# Locating the pressure at which MgO (rock salt) reaches a set volume per atom

For MgO (rock salt), we look for the pressure at which the volume per atom equals 9.446 Å³ to within 0.040 Å³. Each run uses PBE+D3(BJ) in CP2K 2026.2. We can run the calculation at 0, 3, 6 and 12 GPa, but not at any other setting.

Starting from 3 GPa, the calculation returns 9.340 Å³. So far the result is too low. It is known that pressure lowers the volume per atom. This points to 0 GPa as the next setting, which yields 9.517 Å³. Neither 0 GPa nor 3 GPa meets the tolerance, although the target of 9.446 Å³ lies between their results and the two settings are neighbours. The closest result is 9.517 Å³, from 0 GPa. Drawing a straight line between both results gives about 1.2 GPa for the target.